Which of 8 crystals of space group C2/m has a minimum direct gap of 2.842 eV, within 0.080 eV? The minimum direct gap is calculated for one candidate at a time, with revPBE in SIESTA 5.4.2. The candidates and their known mean atomic masses are listed below.

| candidate | mean atomic mass (u) |
|---|---|
| Sr2ZrHfN4 | 63 |
| TiO2 | 27 |
| In2Ge2O7 | 44 |
| Nb2O5 | 38 |
| Sr2HfSnN4 | 66 |
| CdBiS2Br | 93 |
| Al2Ga2SnO8 | 34 |
| NbAlO4 | 31 |

Earlier results for crystals of space group C2/m show a trend. Those with a higher mean atomic mass mostly have a smaller minimum direct gap. We use this to guide the choice.

First, CdBiS2Br is calculated. The result is 1.725 eV.

This is too low, so the next candidate has a lower mean atomic mass: Sr2HfSnN4, with 66 u. It gives 0.950 eV.

Against the rule of thumb, Sr2HfSnN4 gives a value further from the target. The mean atomic mass does not tell the whole story. We continue. Since the value is too low, we move to a lower mean atomic mass. The candidate is TiO2 (27 u), which gives 2.860 eV.

This crystal is the one we looked for. The search ends here.